The task is to find, among 10 crystals that contain lutetium, one whose maximum zone-centre phonon frequency without LO shift is 172.4 cm⁻¹ within 20.0 cm⁻¹. The maximum zone-centre phonon frequency without LO shift comes from PET-OMAD-S calculations in UPET, run for one candidate at a time. Every candidate has a known mean atomic mass, shown in the following table.

| candidate | mean atomic mass (u) |
|---|---|
| LuYAl6 (P4/mmm) | 53 |
| LuIn3 (Cu3Au type) | 130 |
| LuGa3 (Cu3Au type) | 96 |
| LuC2 (I4/mmm) | 66 |
| CsLuS2 (R-3m) | 93 |
| LuPd3 (Cu3Au type) | 124 |
| LuTl3 (Cu3Au type) | 197 |
| LuTlS2 (R-3m) | 111 |
| LuYIr6B4 (P6/mmm) | 122 |
| LuAl3 (Cu3Au type) | 64 |

Earlier results for crystals that contain lutetium show that those with a higher mean atomic mass mostly have a lower maximum zone-centre phonon frequency without LO shift. That guides the choice of the next candidate.

The first candidate is LuTlS2, with a maximum zone-centre phonon frequency without LO shift of 232.9 cm⁻¹. Too high. The next candidate is LuYIr6B4, whose mean atomic mass is higher at 122 u, and it gives 736.8 cm⁻¹. Against the rule of thumb, LuYIr6B4 took the value further from the target. Clearly the mean atomic mass does not decide everything, and the search continues. To bring the value down, the next candidate has a higher mean atomic mass: LuTl3 (197 u). The result is 98.2 cm⁻¹. To bring the value up, the next candidate has a lower mean atomic mass: LuIn3 (130 u). The result is 135.7 cm⁻¹. Too low. The next candidate is LuPd3, whose mean atomic mass is lower at 124 u, and it gives 169.0 cm⁻¹. With this result inside the tolerance, the search is complete after five runs.